Here we search for one setting. What biaxial strain in the (001) plane brings the density of CsW2O6 (Fd-3m) to 6.870 g/cm³? We accept any result within 0.010 g/cm³. The runs use VASP with PBE. The available settings are -1, 0, +1 and +2 %. No values in between can be computed here.

The first run is at 0 %. It gives 6.955 g/cm³. Physics tells us that stretching a crystal usually lowers its density. The value is too high, so we step to +2 %. The result is 6.783 g/cm³. A linear estimate gives about +1.0 %. We pick +1 %, the closest available setting. The run gives 6.868 g/cm³. This is within the tolerance, and the search ends. In total we made three runs.